We used GPAW with HSE06@PBE to work out which biaxial strain in the (001) plane gave Al2GaInN4 (Pm) a minimum direct gap of 2.68 eV, allowing 0.01 eV either way. The structures we used had already been relaxed with PBE, a different method from the one used here. Only the settings -1, 0, +1 and +2 % are admissible for the calculations.

We opened with a run at -1 %. It returned 2.75 eV.

That first run, at the outermost setting, gave a value that was too high. Nothing lay past it, so we went the other way to +1 %, and the result was 2.67 eV.

That fell inside the tolerance, and we were done after two runs.

Between the runs, an interpolation put exactly 2.68 eV at roughly +0.75 %.